At which pressure does TiNbSiC (R3m) have a lattice parameter c of 19.78 Å, to within 0.02 Å? Calculations with PBE in VASP are used to answer this. At present, the calculations can be carried out at 0, 2.5, 5 and 10 GPa only.

A first run at 0 GPa comes out at 19.95 Å. Our value at this stage is too high, and pressure usually shortens the lattice parameters. The next setting is therefore 2.5 GPa, with a result of 19.86 Å.

A straight line through the last two runs reaches the target at about 4.7 GPa. The nearest available setting is 5 GPa, which gives 19.78 Å. That is close enough to 19.78 Å, and the search stops after three runs.